Selection of a crystal from crystals with the zinc-blende structure by its mean nearest-neighbour distance

For 12 crystals with the zinc-blende structure, the aim is to find one with a mean nearest-neighbour distance of 2.41 Å (tolerance 0.01 Å). The mean nearest-neighbour distance was obtained one candidate at a time, using mBEEF in VASP 6.6.1. The mean atomic mass is already known for every candidate and is listed below.

\begin{tabular}{lr}
\hline
candidate & mean atomic mass (u) \\
\hline
BP & 20.9 \\
CdS & 72.2 \\
ZnSe & 72.2 \\
AlAs & 51.0 \\
GeSn & 95.7 \\
HgSe & 139.8 \\
TaSn & 149.8 \\
CdSe & 95.7 \\
GaSb & 95.7 \\
TaGe & 126.8 \\
ZnTe & 96.5 \\
GaAs & 72.3 \\
\hline
\end{tabular}

Among crystals with the zinc-blende structure, mean atomic mass and mean nearest-neighbour distance mostly rise together according to earlier results. This trend was used to pick the next candidate. HgSe was calculated first and gives 2.68 Å. As the result is above the target, GeSn was chosen next for its lower mean atomic mass (95.7 u). This gives 2.66 Å. To bring the result down, AlAs was tried, having a lower mean atomic mass of 51.0 u. It gives 2.46 Å. The value is too high. A candidate with a lower mean atomic mass, BP at 20.9 u, was calculated next and yields 1.96 Å. The search is concluded without a match. Based on the results so far and the selection rule used, the sought crystal should have a mean atomic mass between 20.9 u and 51.0 u, but none of the untried candidates falls in that range. The closest result, 2.46 Å, was obtained for AlAs.